Looking through crystals that contain gallium for a given formation energy

Among 10 crystals that contain gallium, which one reaches a formation energy of -1.62 eV/atom, to within 0.02 eV/atom? Candidates are calculated one by one with PBE in VASP 6.6.1.

Below, the candidates are listed with their volume per atom, taken from earlier calculations.

```
candidate	volume per atom (Å³)
GaIn3Sb2P2 (R3m)	29.89
Ga4PN3 (P3m1)	13.78
Ga5Sb3As2 (R3m)	27.50
AlGaIn2P4 (R3m)	23.56
SmGa4Co (Cmcm)	17.65
Ga3In2N5 (R3m)	13.47
Zn2Ga2O5 (P6_3/mmc)	11.42
GaIn4Sb5 (I-4m2)	35.19
AlGaAg2Te4 (I-4)	31.53
Ga3InSb2As2 (R3m)	28.40
```

For crystals that contain gallium, earlier results suggest that a larger volume per atom mostly goes with a higher formation energy, and the choice of candidates follows this.

The calculation for GaIn4Sb5, the first candidate, gives -0.12 eV/atom. That is too high, so the next candidate should have a smaller volume per atom: Zn2Ga2O5, with 11.42 Å³. It gives -1.62 eV/atom. The search is complete after two runs, since this crystal is the one that was looked for.